For ZnS (zinc blende), the volume per atom is sought at which a pressure of -5.0 GPa is obtained, with a tolerance of 0.5 GPa. All runs were carried out with r2SCAN+D4 in VASP 6.6.1. Runs are possible at 18.543, 18.572, 19.346, 19.556 and 20.911 Å³ only, and no other settings were considered.

At 18.572 Å³, a value of 3.6 GPa is obtained. Because a smaller volume means a higher pressure, and the current value is too high, the search was moved to 19.556 Å³. There, -0.9 GPa was obtained.

Assuming a linear dependence between the last two points, the target would be reached at about 20.453 Å³. At 20.911 Å³, the nearest setting available, -5.3 GPa is obtained. This is within the tolerance of the target, -5.0 GPa, and the search was ended after three runs.